**Adjustment of thickness of a film with (11-20) faces to obtain a given band gap in MgZnO2 (P-6m2)**

This section determines the thickness of a film with (11-20) faces at which the band gap of MgZnO2 (P-6m2) reaches 3.8 eV, within 0.1 eV. The question is answered by calculations with GLLB-SC in GPAW. The calculations rest on crystal structures obtained beforehand by relaxation with PBE. Only the settings 3.5, 5.3, 7 and 8.8 Å are accessible to calculation.

The first run, at 5.3 Å, gives 3.4 eV. The value falls short of the target, but one run gives no indication of the direction to take. A second run at 8.8 Å gives 3.2 eV. The value moved away from the target. The direction is therefore reversed, and a run at 3.5 Å produces 3.8 eV. This value lies within the tolerance, and the search concludes.